This report follows a search among 14 films with (010) faces. The target is a surface energy of 1.154 J/m² within 0.100 J/m², and we calculate each candidate with LDA in CP2K 2026.2.

The table shows the mean nearest-neighbour distance of every candidate, taken from earlier calculations.

```
candidate       crystal structure    film  mean nearest-neighbour distance (Å)
MgZn2CdO4(010)               Amm2   3.9 Å                                 1.93
TiGe2(010)                   Fddd   6.4 Å                                 2.56
CdAs(010)                    Pbca   7.8 Å                                 2.54
TiSnO4(010)                  Cmmm  13.3 Å                                 1.94
TiSi2(010)                   Fddd   6.2 Å                                 2.49
Ge3TeSeS(010)                  Cm   7.9 Å                                 2.52
ZrTiMo2C4(010)               C2/m   4.6 Å                                 2.07
VCrAs2(010)                Pmc2_1  18.5 Å                                 2.35
ZrTiSi2(010)               P2_1/m   7.4 Å                                 2.47
NiSb2(010)                   Pnnm   9.4 Å                                 2.47
AlGa2As3(010)                Imm2   6.0 Å                                 2.43
In2IBr(010)                  Amm2   7.0 Å                                 2.95
Ge2TeS(010)                    Cm   8.0 Å                                 2.51
TiO2(010)                    Pbca   9.3 Å                                 1.83
```

Earlier results for films with (010) faces show that those with a larger mean nearest-neighbour distance mostly have a lower surface energy, and this guides the choice.

1. First we calculate VCrAs2(010) and obtain 2.629 J/m².
2. To bring the value down, we take In2IBr(010), a crystal with a larger mean nearest-neighbour distance of 2.95 Å. The result is 0.280 J/m².
3. Too low. We therefore turn to TiGe2(010), whose mean nearest-neighbour distance is smaller at 2.56 Å, and obtain 1.588 J/m².

With three runs complete, we find no crystal that meets the goal of 1.154 J/m². The data and the guiding rule call for a mean nearest-neighbour distance from 2.56 Å to 2.95 Å, and no untried candidate lies in that window. The closest we get is 1.588 J/m², for TiGe2(010).